Using VASP and r2SCAN, we sought the pressure at which the density of Ag4Bi (Ccce) comes to 10.050 g/cm³, with a tolerance of 0.009 g/cm³. We can run at 0, 0.5, 1 and 1.5 GPa and at no other setting.

The run at 0 GPa comes first and gives 9.923 g/cm³. The current value is too low. Pressure raises the density, so 1 GPa is the next choice, and it gives 10.050 g/cm³. The result is within tolerance, which ends the search after two runs.